Calculations with SCAN in GPAW are used to find, among 11 crystals that contain germanium, one with a minimum direct gap of 4.70 eV within 0.08 eV. Each calculation treats a single candidate. Earlier calculations provide the mean nearest-neighbour distance for all candidates. These values are collected below.

```
candidate,structure,mean nearest-neighbour distance (Å)
SiGe15,P3m1,2.44
SiGe,P-3m1,2.39
BeGeP2,I-42d,2.21
Si6GeSn,P-42m,2.40
Si3Ge5,P-43m,2.41
CsKGeH6O6,R3,1.27
Ca4GeBr4,P-43m,2.93
Si7Ge,P-43m,2.36
Si3Ge,P-4m2,2.37
GeO2,P4_2/mnm,1.88
Ba4GeBr4,P-43m,3.24
```

Earlier results for crystals that contain germanium show that those with a larger mean nearest-neighbour distance mostly have a smaller minimum direct gap. This guides the choice of the next candidate.

Starting with Si3Ge, one obtains 0.87 eV. Being below the target, the result points to a crystal with a smaller mean nearest-neighbour distance. For GeO2, with 1.88 Å, the calculation gives 2.28 eV. The result falls short of the target. The next candidate is therefore CsKGeH6O6, whose mean nearest-neighbour distance is smaller at 1.27 Å. Its result is 4.66 eV. This crystal is therefore the one sought, and the search ends.